Among 13 films that contain silicon, a crystal with an ionisation energy of 8.663 eV within 0.200 eV is sought. The candidates are calculated one after another with r2SCAN in VASP 6.6.1. The crystal structures had previously been relaxed with PBE.

Earlier calculations provide the band gap for each candidate, as summarized below.

\begin{tabular}{lrrr}
\hline
candidate & crystal structure & film & band gap (eV) \\
\hline
Si2Ge3Sn(11-20) & P3m1 & 8.2 Å, H-capped & 1.4 \\
Si2C(100) & Imm2 & 9.7 Å & 0.7 \\
Si3SnC4(11-20) & R3m & 8.1 Å & 0.2 \\
TaSiC2(11-20) & R3m & 6.4 Å & 0.3 \\
Si4GeSn(010) & Imm2 & 8.1 Å, H-capped & 1.1 \\
Si3Sn(11-20) & P3m1 & 6.1 Å, H-capped & 2.3 \\
SiGe5(100) & Imm2 & 8.1 Å, H-capped & 1.3 \\
SiO2(0001) & P3\_221 & 9.2 Å & 4.1 \\
HfSiC2(11-20) & R3m & 9.9 Å & 1.0 \\
Si5Se2O8(001) & – & 9 Å, Se at the surface & 2.8 \\
SiGe(110) & zinc blende & 15.8 Å, H-capped & 1.1 \\
K2SiF6(110) & Fm-3m & 8.8 Å & 7.7 \\
Si2GeSnC2(100) & I-4m2 & 3.5 Å & 0.3 \\
\hline
\end{tabular}

Earlier results for films that contain silicon show that those with a larger band gap mostly have a higher ionisation energy. This trend was used to guide the choice of candidates.

Calculation of SiGe5(100) as the first candidate yields 4.688 eV.

To raise the result, a crystal with a larger band gap is selected: K2SiF6(110) (7.7 eV). Its calculation yields 8.789 eV.

This crystal is therefore the one that was sought, and the search was concluded after two runs.